Calculations with PET-MAD-S 1.6 in UPET are used to find at which share of Sr replaced by La the density of Sr3In (Fm-3m) comes to 3.9 g/cm³, within 0.1 g/cm³. Only the settings 0, 33.3, 66.7 and 100 % can be used.

The first run, at 100 %, gives 6.9 g/cm³. The first run was at an end of the available range, and the result came out too high. This leaves settings on one side only. The next choice is 66.7 %, which gives 6.0 g/cm³. The direction was right, the step too short. We continue to 33.3 % and get 4.9 g/cm³. A linear estimate from the last two runs puts the target near 3 %. We run at 0 %, the closest setting, and get 4.0 g/cm³. This lies within the tolerance. The search stops here, after four runs.